**Reaching a chosen band gap in LuYSi2O7 (C2) by adjusting the biaxial strain in the (001) plane**

For LuYSi2O7 (C2), the biaxial strain in the (001) plane giving a band gap of 4.651 eV within 0.020 eV is sought through PBE calculations in GPAW. Within this study, simulations are restricted to -1.6, -0.8, 0, +0.8 and +1.6 %.

The first run, at +1.6 %, gives 4.611 eV. An initial calculation at the limit of the range gave a value below the target. Only settings in one direction are therefore left, and 0 % follows with 4.777 eV. The target lies between the results at 0 % and +1.6 %, so +0.8 % is next. It gives 4.696 eV. Between the adjacent settings +0.8 % and +1.6 %, the results enclose the target of 4.651 eV. Neither lies within the tolerance, however. The best available setting is +1.6 %, giving 4.611 eV. A linear estimate puts the target at roughly +1.22 %.